Which thickness of a film with (110) faces gives MoSi2 (I4/mmm) a density of states at the Fermi level of 0.49 states/eV per atom? A deviation of up to 0.01 states/eV per atom is accepted. The density of states at the Fermi level is calculated with r2SCAN in the unnamed plane-wave code. Only 6.8, 9, 11.3 and 13.5 Å are open to calculation.

Start at 11.3 Å. This gives 0.27 states/eV per atom. That is too low. One run does not show which way to go, so we try 9 Å. This gives 0.29 states/eV per atom. The step helped but fell short. Continuing to 6.8 Å gives 0.49 states/eV per atom. Close enough to the target of 0.49 states/eV per atom. The search ends after three runs.